**Finding a target ionisation energy among films with (010) faces**

The task here is to find, among 11 films with (010) faces, a crystal whose ionisation energy is 5.367 eV within 0.100 eV. Each candidate is calculated in turn with PBEsol in VASP.

The following table gives the band gap for each candidate. All values come from earlier calculations.

| candidate | crystal structure | film | band gap (eV) |
|---|---|---|---|
| Ge2TeS(010) | Cm | 11.9 Å | 0.68 |
| MgZnO2(010) | – | 11 Å, Mg at the surface | 1.72 |
| ZrGeO4(010) | P2_1/c | 4.7 Å | 2.88 |
| GaBSO2(010) | Ima2 | 13.5 Å | 1.19 |
| Al2In2PN3(010) | Cm | 5.3 Å | 0.79 |
| TiPdSi2(010) | Pmc2_1 | 4.8 Å | 0.18 |
| Al3GaIn2As3P3(010) | Cm | 12.1 Å | 1.06 |
| ZrTiO4(010) | P2_1/m | 7.7 Å | 3.78 |
| ZnCdO2(010) | Cm | 5.1 Å | 1.08 |
| Li2TiO3(010) | C2/c | 8.6 Å | 2.15 |
| ScAlN2(010) | Pmmn | 6.5 Å | 1.14 |

The search is guided by a trend seen in earlier results for films with (010) faces, namely that those with a larger band gap mostly also have a higher ionisation energy. We begin with TiPdSi2(010), whose ionisation energy comes out at 4.752 eV. The result lies below the target, and we therefore turn to a crystal with a larger band gap: Al2In2PN3(010), whose band gap is 0.79 eV. It gives 5.324 eV. With this value inside the tolerance, the search is complete after two runs, and this crystal is the one sought.